In this exercise, we look for the strain along [11-20] under uniaxial stress at which GaAlSb2 (P3m1) has a volume per atom of 28.99 Å³, to within 0.02 Å³. The calculations use PET-MAD-S 1.6 in UPET. You can only run the calculation at the following settings: -1.5, -0.75, 0, +0.75 and +1.5 %.

Our first run is at 0 %. The result is 29.23 Å³.

We move to -1.5 %, since the value so far is too high and stretching a crystal usually gives it more volume. This run gives 28.99 Å³.

This lies within the tolerance of the target, so no further runs are needed.